A series of r2SCAN calculations with the unnamed code was used to identify the strain along [0001] under uniaxial stress at which the volume per atom of NaTi2BiO6 (R3) comes to 11.887 Å³, within 0.010 Å³. Calculations are available only at the following settings: -0.8, 0, +0.8 and +1.6 %.

At 0 %, the calculation gives 11.750 Å³. It is known that stretching a crystal usually gives it more volume. As the value so far was too low, the search moved to +0.8 %, where the result was 11.818 Å³. A straight line through the last two runs reaches the target at about +1.61 %. The nearest available setting, +1.6 %, gives 11.887 Å³. The tolerance is thus satisfied, and the search terminates after three runs.